Goal: find the biaxial strain in the (0001) plane that gives NaNbN2 (R-3m) a volume per atom of 12.175 Å³, to within 0.030 Å³. Each run is an SCAN calculation in VASP 6.6.1. The available settings are 0, +1, +2 and +3 %. No other settings can be run.

First run: 0 %, giving 11.975 Å³. So far the result is too low. We know that stretching a crystal usually gives it more volume. This points to +1 %, which gives 12.155 Å³. The value is close enough. The search ends after two runs.